This search looks for the biaxial strain in the (001) plane that brings the volume per atom of Sn4Pb2Se3S3 (P2/m) to 26.110 Å³. A deviation of up to 0.040 Å³ is accepted. All runs use PBEsol in VASP. Calculations could be carried out at -1.6, -0.8, 0, +0.8 and +1.6 % and at no other settings.

Run one is at 0 %, with a result of 25.731 Å³. The result so far is too low. It is known that stretching a crystal usually gives it more volume. The next run therefore uses +0.8 %. It gives 25.917 Å³.

The last two runs suggest, on a straight line, a setting of about +1.63 %. The closest available choice is +1.6 %, which gives 26.101 Å³. The result falls within the tolerance. In total, the search took three runs.